Finding the pressure at which CaTi2PbO6 (P4/mmm) reaches a target lattice parameter a

The goal is a lattice parameter a of 3.912 Å for CaTi2PbO6 (P4/mmm), within 0.002 Å, by adjusting the pressure. The runs below were done with SevenNet-0 in SevenNet. The set of settings is fixed at 0, 1.5, 3 and 4.5 GPa, and runs outside that set are not possible.

At 0 GPa the result is 3.924 Å. The value so far is too high. Since pressure usually shortens the lattice parameters, the next setting to try is 1.5 GPa, which gives 3.913 Å. This result is close enough to 3.912 Å, and the search ends after two runs.